The task was to find, by calculation with PET-OMat-S in UPET, the biaxial strain in the (001) plane at which CuBiTeO (P4/nmm) has an in-plane stress of 0.7 GPa within 0.1 GPa. I should say that runs are possible at -1, -0.5, +0.5 and +1 % and at nothing in between.

I started at +1 %, which gave 1.2 GPa. Up to now the value is too high. It is known that more stretching needs more tensile stress. Following that, the search moves on to -0.5 %, where the result is -0.7 GPa. Drawing a straight line through the last two results puts the target at roughly +0.61 %. The closest setting I could use was +0.5 %, and it gave 0.6 GPa. This result is close enough to 0.7 GPa, so no further runs are needed. The search took three runs in total.